The question is which strain along a shortest lattice vector under uniaxial stress brings the minimum direct gap of Al2GaIn3Se6 (single layer) to 1.65 eV, within 0.01 eV. Calculations with PBE in VASP 6.6.1 answer it. The available settings are 0, +0.75, +1.5 and +2.25 %. No others can be run.

The search starts at +1.5 %. The result is 1.58 eV. The value is too low, and one run gives no direction. So the next run is at +2.25 %. It gives 1.54 eV.

The linear estimate from the last two runs is about +0.19 %. The closest setting on offer is 0 %. The result is 1.65 eV. The value falls inside the tolerance. The search took three runs in all.